Among 14 crystals that contain aluminium, we search for one with a density of states near the Fermi level of 0.427 states/eV per atom within 0.040 states/eV per atom. Candidates are computed one by one using revPBE in Quantum ESPRESSO 7.5. The structures used here come from relaxations with PBEsol.

The table below lists the known mean atomic mass of every candidate.

<table>
<tr><th>candidate</th><th>structure</th><th>mean atomic mass (u)</th></tr>
<tr><td>Al5CuAg4</td><td>P-6m2</td><td>62.99</td></tr>
<tr><td>TiTaAl3Co3</td><td>Pmm2</td><td>60.82</td></tr>
<tr><td>TiAl</td><td>C2/m</td><td>37.42</td></tr>
<tr><td>AlBAsN</td><td>Pmm2</td><td>31.68</td></tr>
<tr><td>Nb3Al</td><td>Pm-3n</td><td>76.43</td></tr>
<tr><td>Al4NiPtRu2</td><td>P4/mmm</td><td>70.48</td></tr>
<tr><td>Al4NiCu2Pt</td><td>P4/mmm</td><td>61.10</td></tr>
<tr><td>YAl2Ru3</td><td>P6/mmm</td><td>74.35</td></tr>
<tr><td>Al2B2SbN3</td><td>P3m1</td><td>29.92</td></tr>
<tr><td>Al3InCu2</td><td>Fmm2</td><td>53.81</td></tr>
<tr><td>Al2CoRu</td><td>P4/mmm</td><td>53.49</td></tr>
<tr><td>Al2CoW</td><td>P4/mmm</td><td>74.18</td></tr>
<tr><td>LaAl2Pd2</td><td>P4/nmm</td><td>81.14</td></tr>
<tr><td>AlW</td><td>Imma</td><td>105.41</td></tr>
</table>

Within crystals that contain aluminium, previous results link a higher mean atomic mass mostly to a higher density of states near the Fermi level. The next candidate is chosen with this in mind. First in line is Al4NiPtRu2, with a density of states near the Fermi level of 0.274 states/eV per atom. Next is Nb3Al, whose mean atomic mass of 76.43 u is higher. Its result is 1.458 states/eV per atom. Linear estimation from the latest pair suggests a mean atomic mass near 71.25 u, so Al2CoW (74.18 u) is next, yielding 0.525 states/eV per atom. The search concluded without a match. Based on the results obtained and the rule guiding the selection, the desired crystal should have a mean atomic mass between 70.48 u and 74.18 u, yet none of the remaining untried candidates falls within this range. The closest computed value, 0.525 states/eV per atom, was found for Al2CoW.